Using SIESTA with PBE, candidates from 11 films that contain strontium are calculated one by one until one has a surface energy of 0.830 J/m² within 0.030 J/m². Listed below is the mean nearest-neighbour distance for each candidate, taken from earlier calculations.

```
candidate	crystal structure	film	mean nearest-neighbour distance (Å)
SrNi2As2(101)	I4/mmm	11.6 Å	2.5048
SrCl2(110)	fluorite	17.1 Å	2.9997
SrNi2Ge2(101)	I4/mmm	11.5 Å	2.4916
SrPd2As2(100)	I4/mmm	4.4 Å	2.6165
SrLa(11-20)	WC type	3.9 Å	3.7740
Sr2HfO4(010)	Pbam	15.5 Å	2.2037
Ba4Sr(100)	I4/m	5.4 Å	4.1191
Sr2ZrHfO6(001)	P2_1/c	11.7 Å	2.1243
SrCaPBr(110)	P4/mmm	12.3 Å	2.9643
SrCu2O3(100)	Cmmm	6.0 Å	2.0393
BaSrCuO3(010)	Imm2	8.1 Å	2.1500
```

For films that contain strontium, a larger mean nearest-neighbour distance has mostly gone with a lower surface energy in earlier results. The choice is guided by that.

The first candidate is SrCaPBr(110), and its surface energy comes out as 0.346 J/m². With the value too low, Sr2ZrHfO6(001) is tried next for its smaller mean nearest-neighbour distance of 2.1243 Å. Result: 1.261 J/m². Linear estimate: a mean nearest-neighbour distance near 2.5200 Å. The closest remaining candidate is SrNi2As2(101) at 2.5048 Å, which yields 0.837 J/m². That matches the target of 0.830 J/m², so this is the crystal the search was looking for. Total: three runs.